**AlP (wurtzite): reaching a target mean nearest-neighbour distance by varying the biaxial strain in the (0001) plane**

We vary the biaxial strain in the (0001) plane for AlP (wurtzite). The goal is a mean nearest-neighbour distance of 2.3549 Å, within 0.0020 Å. The calculations use PBEsol in VASP. Settings in between cannot be run. The allowed settings are -2.25, -1.5, -0.75 and 0 %.

We begin with 0 %. This gives 2.3665 Å. The last result was too high. The next step follows from the fact that stretching a crystal usually moves its atoms apart. We therefore try -1.5 %. The run gives 2.3454 Å. Draw a straight line through the last two results. It meets the target near -0.82 %. The closest setting we can use is -0.75 %, which gives 2.3556 Å. This result matches 2.3549 Å within the tolerance. So the search is complete.